**Adjusting biaxial strain in the (001) plane to set the density of Cu5AuSn2 (Amm2)**

The question was at which biaxial strain in the (001) plane the density of Cu5AuSn2 (Amm2) reached 10.419 g/cm³, within 0.006 g/cm³. It was answered with r2SCAN calculations in VASP. Runs were available for -2.25, -1.5, -0.75 and 0 %, and only for these.

A first run was made at 0 %. It gave 10.376 g/cm³. -0.75 % was run next and gave 10.421 g/cm³. It lay on the side indicated by physics, since stretching a crystal usually lowers its density and the value so far had been too low. Since this met the target within the tolerance, the search was complete after two runs.